## Tuning the density of AlIn2N3 (P3m1) by biaxial strain in the (10-10) plane

Target: density of AlIn2N3 (P3m1) equal to 6.07 g/cm³, within 0.01 g/cm³. The biaxial strain in the (10-10) plane needed is found from PBEsol calculations in VASP. The available settings are limited to -2, -1, 0, +1 and +2 %.

The search begins at 0 %, which gives 6.00 g/cm³.

Because stretching a crystal usually lowers its density, and the value obtained so far is too low, the search was moved to −1 %. This run gave 6.07 g/cm³. This is within the tolerance, and the search ends.